## Finding the strain along [0001] under uniaxial stress that gives CdPO3 (R3) the wanted density

To find the strain along [0001] under uniaxial stress that brings the density of CdPO3 (R3) to 3.804 g/cm³, within a tolerance of 0.005 g/cm³, a sequence of PBEsol calculations was run with Quantum ESPRESSO 7.5. It should be kept in mind that the available settings are limited to -1.2, 0, +1.2 and +2.4 %.

The opening run is made at 0 % and returns 3.834 g/cm³. The result so far was too high, and since stretching a crystal usually lowers its density, the next run used +2.4 %, which gave 3.775 g/cm³. A straight line through the last two runs reaches the target at about +1.2 %, and the nearest available setting, +1.2 %, gives 3.803 g/cm³. This lies within the tolerance, and the search ended there.

For reference, the table below lists every run discussed so far, arranged in the sequence in which it was performed.

```
strain (%),density (g/cm³)
0,3.834
2.4,3.775
1.2,3.803
```